Among 12 carbon-doped crystals that contain germanium, one is to be found whose change in volume per atom equals -3.4 % within a tolerance of 0.2 %. The candidates are calculated one after another, with MACE-MPA-0 in MACE 0.3.16. The table below lists the distance to the site's neighbours of the candidates, taken from earlier calculations.

```
candidate,crystal structure,defect,mean distance to neighbours (Å)
Ge3Sn3N8,P-6,"C-doped, cell of 28 atoms",2.10
HfGe2N4,Cc,"C-doped, cell of 28 atoms",1.94
Si3Ge4Sn,Pmm2,"C-doped, cell of 32 atoms",2.13
GePb,zinc blende,"C-doped, cell of 32 atoms",2.39
Si5GeN8,R-3m,"C-doped, cell of 28 atoms",1.89
Sc3GeN2,P6_3/mmc,"C-doped, cell of 36 atoms",2.27
Si5Ge,P3m1,"C-doped, cell of 36 atoms",2.02
Si2GeN4,Cc,"C-doped, cell of 28 atoms",1.84
SiGe5N8,R-3m,"C-doped, cell of 28 atoms",1.93
Hf3Ge3N8,Imm2,"C-doped, cell of 28 atoms",2.11
SiGe,wurtzite,"C-doped, cell of 48 atoms",2.03
Si13Ge3,R3m,"C-doped, cell of 32 atoms",2.07
```

Earlier results for carbon-doped crystals that contain germanium show a tendency for a larger distance to the site's neighbours to go with a smaller change in volume per atom, and this tendency guides the search.

1. The first candidate chosen is C-doped HfGe2N4. Its change in volume per atom is calculated as 0.3 %.
2. This is too high, so a crystal with a larger distance to the site's neighbours is taken next: C-doped Sc3GeN2, whose distance to the site's neighbours is 2.27 Å. It gives 0.6 %.
3. The outcome for C-doped Sc3GeN2 moves away from the target, so the distance to the site's neighbours is seen to be an imperfect guide. The search is continued with the remaining candidates. Since the result exceeds the target, the next candidate should have a larger distance to the site's neighbours. C-doped GePb is chosen (2.39 Å), and -3.4 % is obtained.

The crystal sought has thus been found, after three runs.